Runs with PET-MAD-S 1.6 in UPET 0.3.1 are used to determine the shear strain between [110] and [001] at which CrB (I4_1/amd) has a mean nearest-neighbour distance of 1.947 Å, within 0.001 Å. Results can only be obtained for 0, +2.25, +4.5 and +6.75 %.

The search begins at +6.75 %, which gives 1.931 Å. A value below the target from the first run, taken at an end of the range, leaves only one direction open. Next in that direction is +4.5 %, with a result of 1.939 Å. On a linear estimate from the two latest runs, the target lies near +2.2 %. The nearest setting is +2.25 %, giving 1.947 Å. That is close enough to the target of 1.947 Å, and the search stops after three runs.